The aim was to find the strain along [001] under uniaxial stress that brings the volume per atom of La4BiSb3 (Pm-3m) to 35.30 Å³, within a tolerance of 0.03 Å³, on the basis of r2SCAN calculations carried out in the unnamed code. Runs can be carried out only at -2.25, -1.5, -0.75 and 0 %, with no intermediate settings.

The search starts at 0 % with a result of 35.71 Å³. It is known that stretching a crystal usually gives it more volume. As the value reached so far is too high, the search moves to the side this points to, where −1.5 % gives 35.30 Å³. This value is within the tolerance, so the search ends after two runs.